## Searching over uniaxial strain along z for a target volume per atom in TiB2 (P6/mmm)

For TiB2 (P6/mmm), we look for the uniaxial strain along z that gives a volume per atom of 8.53 Å³ (within 0.01 Å³). Calculations with PBE in the unnamed plane-wave code will tell us. We can only run the calculation at a fixed set of settings. These are -3, -2.5, -2, -1.5, -1, -0.5, 0, +0.5, +1, +1.5, +2, +2.5 and +3 %.

We start at 0 %. The result is 8.56 Å³.

Physics tells us that stretching a crystal usually gives it more volume. The value is too high, so we step to -3 %. The result is 8.30 Å³.

A linear estimate gives about -0.35 %. We pick -0.5 %, the closest available setting. The run gives 8.51 Å³.

So the available settings are not fine enough. The target of 8.53 Å³ falls between the results for -0.5 % and 0 %, two neighbours, and both miss. The closer result is for -0.5 %: 8.51 Å³. A linear estimate places the target at about -0.30 %.